Screening crystals of space group P3m1 that contain selenium for minimum direct gap

Given 9 crystals of space group P3m1 that contain selenium, we look for one whose minimum direct gap equals 0.512 eV within 0.020 eV, calculating candidates one by one with r2SCAN+rVV10 in the unnamed code.

The table lists the formation energy of every candidate, taken from earlier calculations.

| candidate | formation energy (eV/atom) |
|---|---|
| MoSeS | -0.90 |
| GeSn2Se2S | -0.36 |
| GeBi3SbSe7 | -0.35 |
| Pt4SeS3O4 | -0.47 |
| Ga3InTeSe3 | -0.58 |
| In4TeSe2S | -0.60 |
| SbAs5Te7Se2 | -0.02 |
| InGeBi3Se7 | -0.44 |
| In8TeSe6S | -0.63 |

For crystals of space group P3m1 that contain selenium, earlier results indicate that the minimum direct gap is mostly smaller where the formation energy is higher. The choice of candidates follows this trend. The first run concerns MoSeS and gives 0.825 eV. The result exceeds the target. We therefore choose In8TeSe6S, whose formation energy is higher (-0.63 eV/atom), and obtain 0.682 eV. The line through the two most recent results reaches the target near a formation energy of -0.31 eV/atom. We take GeBi3SbSe7 (-0.35 eV/atom) and obtain 0.508 eV. The result meets the target of 0.512 eV, so this is the crystal that was looked for.